Finding the biaxial strain in the plane normal to [001] that gives SrTe (rock salt) the right volume per atom

The question is which biaxial strain in the plane normal to [001] gives SrTe (rock salt) a volume per atom of 34.16 Å³, within a tolerance of 0.10 Å³. Each step is a calculation with PBEsol, carried out in the unnamed code. Because runs can only be performed at -3, -2.5, -2, -1, -0.5, 0, +0.5, +1, +1.5 and +2 %, the question comes down to choosing among these settings.

A first calculation at −1 % yields 35.41 Å³.

So far the result is too high. Physics offers a guide here: stretching a crystal usually gives it more volume. Following that hint, the next run uses −2 % and yields 34.79 Å³.

Fitting a straight line to the last two points puts the target near −3.02 %. At −3 %, the nearest setting available, the result is 34.16 Å³.

This result is close enough to the target of 34.16 Å³, and the search stops.